A crystal with a chosen Debye temperature among crystals that contain titanium

The goal here is to find, among 11 crystals that contain titanium, one with a Debye temperature of 775.39 K, within 10.00 K. Candidates were calculated one after another with PET-OMat-S in UPET.

The table below gives the mean atomic mass of each candidate, which is known beforehand.

```
candidate,structure,mean atomic mass (u)
TiNb2CN2,P-3m1,46
Mg2TiMnPt2O8,C2/m,48
Zr3HfTiN5,Imm2,57
TiMoN2,P3m1,43
TiNbN2,P2/m,42
Zr2TiN3,Immm,45
ZrTi2N3,C2/c,38
Ti2NbN3,P-3m1,38
Ti2CoSi,F-43m,46
ZrTi4N5,R-3m,35
TiNb2CN2,Amm2,46
```

Earlier data on crystals that contain titanium point the way here. Those with a higher mean atomic mass mostly show a lower Debye temperature.

The first candidate is Ti2CoSi, whose Debye temperature comes out at 400.98 K.

Below the target, so the search turns to a lower mean atomic mass. For ZrTi4N5, with a mean atomic mass of 35 u, the result is 774.51 K.

That settles it. This crystal is the one looked for, after two runs in total.